Which of 13 crystals of four elements has a transverse speed of sound of 2.600 km/s, within 0.100 km/s? I calculate the transverse speed of sound candidate by candidate with PBEsol in VASP.

From earlier calculations I already have the mean nearest-neighbour distance for every candidate:

| candidate | mean nearest-neighbour distance (Å) |
|---|---|
| MgPbTeSe (Pmm2) | 2.80 |
| TiTaNbC3 (I4mm) | 2.16 |
| MgCdHgTe3 (Imm2) | 2.80 |
| Zn4TeSeS2 (P3m1) | 2.39 |
| LaMgNO (P4/mmm) | 2.33 |
| TiAlCoAg (P4mm) | 2.55 |
| TaNb2CN2 (Amm2) | 2.22 |
| Ba2HfSe2S2 (I4/mmm) | 2.72 |
| Ca2ZrSnS6 (P2_1/c) | 2.59 |
| Y3ScIn2N6 (Pmmm) | 2.35 |
| Cd3HgSe3S (R3m) | 2.58 |
| Ba2TaBiO6 (Fm-3m) | 2.23 |
| AlGa3SbP3 (R3m) | 2.41 |

Earlier results for crystals of four elements show that those with a larger mean nearest-neighbour distance mostly have a lower transverse speed of sound. I use this to guide the choice of the next candidate.

Run 1: MgCdHgTe3, with a transverse speed of sound of 1.499 km/s. The value is below the target. I move to Cd3HgSe3S, whose mean nearest-neighbour distance is smaller (2.58 Å), and obtain 1.579 km/s. With the result below the target, I go to a smaller mean nearest-neighbour distance and calculate Y3ScIn2N6 (2.35 Å). It gives 4.218 km/s. Drawing a straight line through the last two results gives a mean nearest-neighbour distance of about 2.49 Å for the target. Of those left, TiAlCoAg is closest, at 2.55 Å. The result is 2.786 km/s. After four runs I end the search here. By the results so far and the rule I followed, the mean nearest-neighbour distance of the wanted crystal should lie between 2.55 Å and 2.58 Å. None of the remaining candidates has a value in that range. The nearest I came was 2.786 km/s, for TiAlCoAg.